## Search for a specified minimum direct gap among crystals that contain indium

Among 13 crystals that contain indium, a crystal with a minimum direct gap of 1.1 eV within 0.1 eV is sought. The minimum direct gap is obtained for one candidate after another from PBE calculations in SIESTA.

The following table summarises the volume per atom of the candidates, taken from earlier calculations.

```
candidate	volume per atom (Å³)
Y2In3N5 (I4/mmm)	13.991
AlGa4InAs6 (Cm)	24.980
In2GeSnO7 (Cm)	14.538
VInO4 (I4_1/amd)	12.847
Ba2In2O5 (Pmm2)	17.610
GaInP2 (P-4m2)	23.923
AlGaIn2N4 (Cm)	13.639
NaIn5S8 (F-43m)	24.743
Sc2InN3 (I4/mmm)	12.169
AlGaInN3 (P2_1)	12.727
Sc3InO6 (Cm)	12.728
InOF (Fddd)	13.398
Y2Sc2InN5 (I4mm)	13.316
```

Earlier results for crystals that contain indium show that those with a larger volume per atom mostly have a smaller minimum direct gap. This guides the choice of the next candidate.

The initial candidate is VInO4, which gives 2.3 eV. With the result too high, a candidate with a larger volume per atom is selected, namely Ba2In2O5 at 17.610 Å³. It yields 1.1 eV. The search is therefore complete, with this crystal as the result after two runs.